**Finding a given formation energy among crystals that contain hafnium**

A formation energy of −3.040 eV/atom, within 0.080 eV/atom, is sought among 10 crystals that contain hafnium. The formation energy of each candidate is obtained separately from a PBE calculation in VASP.

The following table gives, for each candidate, the mean nearest-neighbour distance obtained in earlier calculations.

```
candidate           mean nearest-neighbour distance (Å)
Hf2SiGe (Pmmm)                                   2.7279
LiHf2BiO6 (P4/mmm)                               2.2042
ZrHfC2 (P-6m2)                                   2.3316
KHf2BiO6 (Fm-3m)                                 2.2353
Hf3SnO8 (C2/m)                                   2.0920
Hf3RuN2 (Cc)                                     2.1671
Mg14HfSn (Amm2)                                  3.0971
Hf6CN5 (P-3m1)                                   2.2678
HfCo2PtSi4 (Pm)                                  2.3739
Hf4TiCN4 (R3m)                                   2.2349
```

Earlier results for crystals that contain hafnium show that those with a larger mean nearest-neighbour distance mostly have a higher formation energy, and this guides the choice of candidates. The crystal LiHf2BiO6 comes first, and its formation energy turns out to be −2.555 eV/atom. The value is too high, which points to a smaller mean nearest-neighbour distance. The next choice, Hf3SnO8 at 2.0920 Å, yields −3.056 eV/atom. The value is close enough to the target of −3.040 eV/atom, so the search ends with this crystal.